Using PET-OMat-S+D3(BJ) in UPET 0.3.1, the maximum zone-centre phonon frequency without LO shift was calculated for one candidate at a time, to find which of 15 crystals of three elements reaches 1020.6 cm⁻¹, within 30.0 cm⁻¹. The mean nearest-neighbour distance of each candidate is known from earlier calculations and listed below.

```json
[
  {"candidate": "TiBrCl", "structure": "P4/nmm", "mean nearest-neighbour distance (Å)": 2.7573},
  {"candidate": "Sn3SeS5", "structure": "Cm", "mean nearest-neighbour distance (Å)": 2.5917},
  {"candidate": "PSeS", "structure": "C2/m", "mean nearest-neighbour distance (Å)": 2.2110},
  {"candidate": "GeSiC2", "structure": "P6_3mc", "mean nearest-neighbour distance (Å)": 1.9014},
  {"candidate": "Nb3Al3N8", "structure": "Pm", "mean nearest-neighbour distance (Å)": 1.9028},
  {"candidate": "CaMgSi", "structure": "Pnma", "mean nearest-neighbour distance (Å)": 2.8233},
  {"candidate": "Zn3TeSe2", "structure": "I-4m2", "mean nearest-neighbour distance (Å)": 2.4936},
  {"candidate": "TaVO4", "structure": "R-3m", "mean nearest-neighbour distance (Å)": 2.0795},
  {"candidate": "Sn4Se3S5", "structure": "Cm", "mean nearest-neighbour distance (Å)": 2.6214},
  {"candidate": "Zn7Se2S5", "structure": "R3m", "mean nearest-neighbour distance (Å)": 2.3490},
  {"candidate": "GaCuSe2", "structure": "I-42d", "mean nearest-neighbour distance (Å)": 2.4054},
  {"candidate": "Cd4SnS6", "structure": "Cc", "mean nearest-neighbour distance (Å)": 2.4766},
  {"candidate": "WGeO5", "structure": "I4mm", "mean nearest-neighbour distance (Å)": 1.8209},
  {"candidate": "ScB7N8", "structure": "Cmm2", "mean nearest-neighbour distance (Å)": 1.4835},
  {"candidate": "AlB5As6", "structure": "Amm2", "mean nearest-neighbour distance (Å)": 1.9814}
]
```

For crystals of three elements, previous calculations suggest a simple rule: where the mean nearest-neighbour distance is larger, the maximum zone-centre phonon frequency without LO shift is mostly lower. The next candidate is picked accordingly. First in line is GaCuSe2. Its maximum zone-centre phonon frequency without LO shift is 245.2 cm⁻¹. Since the value is too low, the next candidate should have a smaller mean nearest-neighbour distance. That is ScB7N8, at 1.4835 Å, and it yields 1549.5 cm⁻¹. A straight line through the last two results puts the target at a mean nearest-neighbour distance of about 1.8573 Å. Of the crystals left, WGeO5 comes nearest (1.8209 Å), and it gives 1028.9 cm⁻¹. This crystal is the one we were looking for, so the search stops here.